For Sc2GaInO6 (R3), we look for the strain along [1-100] under uniaxial stress that gives a maximum zone-centre phonon frequency without LO shift of 639.82 cm⁻¹ within 0.80 cm⁻¹. Each run is a calculation with r2SCAN in the unnamed code. Only the settings -1.5, 0, +1.5 and +3 % can be used in the calculations.

The run at 0 % serves as a starting point and gives 649.74 cm⁻¹. This is too high. Since a single run does not show in which direction to proceed, a second run is made at −1.5 %. It gives 655.83 cm⁻¹. From the last two runs, a linear estimate gives about +2.4 %. The next run is made at +3 %, the setting closest to it, with the result 639.83 cm⁻¹. This agrees with the target of 639.82 cm⁻¹ within the tolerance, which concludes the search after three runs.